This entry searches 10 crystals of space group P-4m2 for an elastic constant C33 of 65 GPa, allowing a deviation of 2 GPa. Each candidate is calculated separately with PET-MAD-S 1.6 in UPET.

Previous calculations have established the mean nearest-neighbour distance of all candidates. The values are collected in the table that follows.

| candidate | mean nearest-neighbour distance (Å) |
|---|---|
| Hg4Te3S | 2.756 |
| CuInS2 | 2.357 |
| ZnPbP2 | 2.445 |
| In4Sb3As | 2.768 |
| Ca3Hf3Si2C2 | 2.439 |
| AlGaBi2 | 2.755 |
| KTiCuN2 | 2.178 |
| TiTlCuN2 | 2.184 |
| AlInB2Sb4 | 2.444 |
| KLiPbN2 | 2.333 |

Among crystals of space group P-4m2, a larger mean nearest-neighbour distance has generally gone together with a lower elastic constant C33 in earlier results, and the search makes use of this.

For ZnPbP2, the first candidate, the calculation yields 90 GPa.

This is too high, so a crystal with a larger mean nearest-neighbour distance is taken next: Hg4Te3S, whose mean nearest-neighbour distance is 2.756 Å. It gives 50 GPa.

As the result falls short of the target, the next candidate should have a smaller mean nearest-neighbour distance. AlGaBi2, with 2.755 Å, gives 64 GPa.

This value agrees with the target of 65 GPa within the tolerance, so this crystal is the one sought.